### Screening crystals of three elements for a given value of mean nearest-neighbour distance

The mean nearest-neighbour distance of 11 crystals of three elements is calculated one by one with PBEsol in GPAW until one comes within 0.0400 Å of 2.9258 Å. The candidates are listed below together with their known mean atomic masses.

```
candidate  structure  mean atomic mass (u)
Mg4Ta2O9       P-3c1                 40.21
CaTi2Pb2      P4/nmm                110.04
LiCdB2         P-6m2                 35.24
HfCrN2         P-3m1                 64.62
TiVN2           Pmm2                 31.71
TaNbN2         P-3m1                 75.47
AlRu2Mo      Heusler                 81.27
BiVO4         P4/mmm                 53.99
Rb5PBr2       P4/mmm                 77.27
Sc2Ti2S7        C2/m                 37.28
AgBiSe2          R3m                118.70
```

For crystals of three elements, earlier results indicate that the mean atomic mass and the mean nearest-neighbour distance tend to rise together: a higher mean atomic mass mostly means a larger mean nearest-neighbour distance. The choice of candidates follows this. The search starts with LiCdB2, which gives a mean nearest-neighbour distance of 2.0082 Å. The result is too low. Turning to a higher mean atomic mass, the next candidate is CaTi2Pb2 (110.04 u), which gives 2.9070 Å. The crystal therefore meets the condition, and no further candidates need to be checked.